For TiTa3C3 (R3m), which share of C replaced by P brings the lattice parameter c to 30.1683 Å, give or take 0.0500 Å? We find out by running r2SCAN in the unnamed code. Calculations can be done at 0, 4.76, 8.33 and 16.67 % and at no other settings.

Our first calculation is at 8.33 %, and it gives 30.5800 Å. The value is too high, and one run alone does not show the direction, so we add a run at 0 %. Result: 30.1938 Å. This is within the tolerance, and no further runs are needed.